**Search among crystals that contain aluminium for a given elastic constant C33**

The question is which of 14 crystals that contain aluminium has an elastic constant C33 of 406.01 GPa, within 10.00 GPa. The elastic constant C33 is calculated for one candidate at a time with MACE-MPA-0 in MACE.

From earlier calculations, the formation energies of the candidates are as follows.

```
candidate,formation energy (eV/atom)
TiAlNiRh (P4mm),-0.736
NbAlMo (P3m1),-0.178
AlCu (NiAs type),-0.043
La2AlGaO6 (R-3),-3.149
TiAlCu2 (P4/mmm),-0.209
MnAl2Mo3 (P4mm),-0.170
AlRuBi2O6 (P4/mmm),-1.515
AlIn2AuSb4 (P-4m2),-0.065
AlGaIn2Sb4 (P-4m2),-0.135
AlGa2PN2 (P3m1),-0.538
VAlC2 (P6_3mc),0.034
AlGaHg2O4 (P-3m1),-1.603
Al4Pt3Rh (R3),-1.053
NbAlSiGeO8 (I-4m2),-2.451
```

Earlier results for crystals that contain aluminium show that those with a higher formation energy mostly have a lower elastic constant C33, and this guides the choice. The first candidate is Al4Pt3Rh, with an elastic constant C33 of 288.04 GPa. This is too low, so a crystal with a lower formation energy is next: NbAlSiGeO8, with -2.451 eV/atom. It gives 404.51 GPa. Thus the crystal being looked for is found after two runs.